Using PBEsol in VASP 6.6.1, we work through 11 crystals of space group Cm, one at a time, in search of an effective hole mass of 0.726 mₑ within 0.030 mₑ.

The following table shows the band gap of each candidate, taken from earlier calculations.

| candidate | band gap (eV) |
|---|---|
| Mg2ZnCd3Te2Se4 | 0.78 |
| KYHg2Cl8 | 1.95 |
| ZrHfPb2Se6 | 0.80 |
| Al5GaPN5 | 1.52 |
| AlGa2In2P5 | 1.36 |
| ZnBeHgTe3 | 0.95 |
| MgCd4HgSe6 | 0.49 |
| Rb3Ge3I6Br2Cl | 0.52 |
| Sc5AlN6 | 0.59 |
| Al2Ga3InP6 | 1.29 |
| AlGaIn4As3P3 | 0.31 |

The choice follows a trend from earlier results for crystals of space group Cm: where the band gap is larger, the effective hole mass is mostly larger as well.

1. Our first calculation, for ZnBeHgTe3, gives an effective hole mass of 0.191 mₑ.
2. We continue with Al2Ga3InP6, whose band gap is larger at 1.29 eV, because the last result is too low. This yields 0.315 mₑ.
3. The value falls short of the target, so we move to AlGa2In2P5, whose band gap of 1.36 eV is larger. It gives 0.216 mₑ.
4. Contrary to the rule of thumb, AlGa2In2P5 takes the result further from the target, which shows that the band gap is not all that counts. To bring the result up, we take a crystal with a larger band gap, namely Al5GaPN5 at 1.52 eV. Its result is 0.722 mₑ.

With this value within the tolerance, the search has found its crystal after four runs.